For Mn2CuAsSe4 (Cm), the aim is to find the biaxial strain in the (001) plane at which the mean nearest-neighbour distance becomes 2.4060 Å, within 0.0007 Å. This was done with PBEsol, using VASP 6.6.1. Keep in mind that we can run it at -2, -1, 0, +1 and +2 %, and at no other setting.

The first run, at 0 %, gave 2.4045 Å. The value so far is too low. Since stretching a crystal usually moves its atoms apart, the next setting belongs on the side that corrects this, so I tried +2 %, which gives 2.4118 Å.

The target lies between the results at 0 % and +2 %, so the next run was at +1 %, in between. It gave 2.4082 Å. So no available setting works here. The results for the neighbouring settings 0 % and +1 % bracket 2.4060 Å, but both miss the tolerance. 0 % is the closer one, giving 2.4045 Å. If we join the two results with a straight line, it reaches 2.4060 Å at about +0.4 %.